The task is to find the biaxial strain in the (001) plane at which Si2Ge3Sn (Imm2) has a maximum zone-centre phonon frequency without LO shift of 336.7 cm⁻¹, to within 1.0 cm⁻¹. The answer is sought through GFN1-xTB calculations in tblite. Results can be obtained at -2.4, -1.2, 0, +1.2 and +2.4 % and at no other setting.

The initial run is made at 0 % and gives 351.5 cm⁻¹. With the value too high and only one run available, the direction is unknown, and a second run at +1.2 % returns 344.3 cm⁻¹. From the last two runs, a linear estimate puts the target at about +2.5 %. At +2.4 %, the nearest setting to this, the result is 336.8 cm⁻¹. The result meets the target within the tolerance, and the search stops here, after three runs.

Table of runs, in order of execution:

| strain (%) | max. phonon at Γ, no LO shift (cm⁻¹) |
|---|---|
| 0 | 351.5 |
| 1.2 | 344.3 |
| 2.4 | 336.8 |